## A screen of crystals that contain indium by effective electron mass

Here the question is which of 8 crystals that contain indium gives an effective electron mass of 0.042 mₑ. A deviation of 0.010 mₑ is allowed. The effective electron mass is calculated candidate by candidate, using PBE+rVV10L in VASP. For each candidate, the minimum direct gap has already been calculated. The values are collected below.

| candidate | minimum direct gap (eV) |
|---|---|
| InBSbP (R3m) | 0.55 |
| YScInN3 (P3m1) | 2.02 |
| YAlInN3 (P3m1) | 1.90 |
| Al5Ga2InSb2As6 (Pm) | 0.48 |
| LiLu4InS8 (F-43m) | 0.82 |
| YGaInN3 (P3m1) | 1.23 |
| Ga3InSe4 (P3m1) | 0.58 |
| InP (wurtzite) | 0.54 |

Earlier results for crystals that contain indium show a trend. Those with a larger minimum direct gap mostly have a larger effective electron mass. This guides the choice.

The search begins with YScInN3. The effective electron mass is 0.476 mₑ. Too high. The next candidate needs a smaller minimum direct gap. That is InP, at 0.54 eV. Its result is 0.047 mₑ. The value lies within the tolerance. The crystal we wanted has been found.